At which pressure does the volume per atom of InBSb2 (R3m) reach 25.54 Å³, within 0.09 Å³? Calculations with r2SCAN in VASP are used to answer this. Calculations are available at 0, 1.5, 3 and 4.5 GPa and at no other settings.

We begin at 0 GPa, where the calculation yields 26.28 Å³. With the current result too high, the next step follows from the fact that pressure lowers the volume per atom. That step is 1.5 GPa, and its value is 25.60 Å³. Here the result agrees with the target of 25.54 Å³ to within the tolerance, and the search closes after two runs.